Which of 10 elemental crystals has a Drude plasma energy of 6.026 eV, within 0.100 eV? We calculate the Drude plasma energy with revPBE in SIESTA, one candidate at a time. Earlier calculations provide the following values of the volume per atom for the candidates.

| candidate | volume per atom (Å³) |
|---|---|
| W (bcc) | 16.386 |
| Mo (bcc) | 15.973 |
| Li (bcc) | 20.800 |
| Na (bcc) | 38.430 |
| Al (fcc) | 16.370 |
| Zn (hcp) | 14.153 |
| Ta (bcc) | 18.481 |
| Rh (fcc) | 14.284 |
| Li (fcc) | 20.660 |
| Ir (fcc) | 14.642 |

To choose among the candidates, the search uses what earlier results show for elemental crystals, namely that a larger volume per atom mostly comes with a lower Drude plasma energy.

A first calculation for Ir yields 10.356 eV.

The result lies above the target. We therefore turn to Na, whose volume per atom of 38.430 Å³ is larger, and obtain 6.040 eV.

That matches the target of 6.026 eV, and the search stops after two runs.